### Screening crystals with the rock-salt structure for a target density

Out of 15 crystals with the rock-salt structure, we want the one with a density of 8.711 g/cm³, within 0.400 g/cm³. Calculations use MACE-MPA-0 in MACE and treat one candidate at a time. The table lists the mean atomic mass of the candidates, which is known in advance.

| candidate | mean atomic mass (u) |
|---|---|
| GaN | 41.9 |
| AlP | 29.0 |
| EuO | 84.0 |
| BN | 12.4 |
| InSe | 96.9 |
| NaH | 12.0 |
| GeO | 44.3 |
| HoAs | 119.9 |
| AsTe | 101.3 |
| NbP | 61.9 |
| PtH | 98.0 |
| GaP | 50.3 |
| HgO | 108.3 |
| CeO | 78.1 |
| LaSe | 108.9 |

Previous results for crystals with the rock-salt structure indicate that the density is mostly higher when the mean atomic mass is higher. That helps us choose among the candidates.

Our first candidate, NaH, gives 1.387 g/cm³. The result is below target, so CeO, with a higher mean atomic mass of 78.1 u, is next. It gives 8.369 g/cm³. That makes it the crystal we set out to find.